The aim is to identify, among 11 crystals that contain hafnium, a crystal whose transverse speed of sound is 4.52 km/s within 0.03 km/s. Calculations with PET-OMAD-S in UPET are performed on one candidate at a time.

The mean atomic mass of each candidate is already known and is listed in the following table.

| candidate | mean atomic mass (u) |
|---|---|
| Hf2TiNb2N5 (I4mm) | 66.07 |
| Zr2HfC2N (P3m1) | 66.49 |
| ZrHfBe10 (P6/mmm) | 29.99 |
| Hf3TiC4 (Pm-3m) | 78.92 |
| Zr3HfC3N (R3m) | 62.78 |
| HfWO5 (Pmc2_1) | 63.19 |
| HfVWC3 (P3m1) | 74.88 |
| Zr2Hf2Si4SeS3 (I4mm) | 68.91 |
| HfMo2Si6 (C222) | 59.88 |
| Hf2CN (P4/mmm) | 95.75 |
| ZrHfN2 (P3m1) | 74.43 |

Prior results for crystals that contain hafnium suggest that the transverse speed of sound is mostly lower where the mean atomic mass is higher, and the search makes use of this relation.

Starting with Zr3HfC3N, the calculated transverse speed of sound amounts to 4.29 km/s. As the result is too low, HfMo2Si6 is chosen next, its mean atomic mass of 59.88 u being lower. It produces 4.10 km/s. The result for HfMo2Si6 moved away from the target, contrary to the rule of thumb, which shows that the mean atomic mass does not determine the outcome alone. The search continues nonetheless. As the result is too low, ZrHfBe10 is chosen next, its mean atomic mass of 29.99 u being lower. It produces 4.54 km/s. With this value the search is complete, as this crystal meets the requirement.